## Finding the biaxial strain in the (0001) plane that gives LaLuAl2O6 (R3) the band gap we want

For LaLuAl2O6 (R3), we look for the biaxial strain in the (0001) plane that brings the band gap to 5.098 eV, within 0.003 eV. Each run uses PBE in VASP 6.6.1. Here the calculations cover -0.5, 0, +0.5 and +1 % and no other settings.

The first run, at 0 %, gives 5.092 eV. We need a higher value but can't tell the direction from one run, so we check +1 %. It gives 5.006 eV. We went the wrong way, so the next run is at −0.5 %, on the other side. It gives 5.099 eV. That falls inside the tolerance around the target, and we are done after three runs. An interpolation between the runs gives about −0.429 % for exactly 5.098 eV.